Using GPAW 26.7.0 and PBEsol, we search for the pressure at which Mo (bcc) reaches a lattice parameter a of 3.128 Å within 0.001 Å. Calculations are available only at the following settings: 0, 1.5, 3 and 4.5 GPa.

To start, we try 1.5 GPa, which gives 3.122 Å.

So far the result is too low. We know that pressure usually shortens the lattice parameters. Following that, the next run uses 0 GPa and yields 3.128 Å. Since this result is within the tolerance of the target, no further run is needed.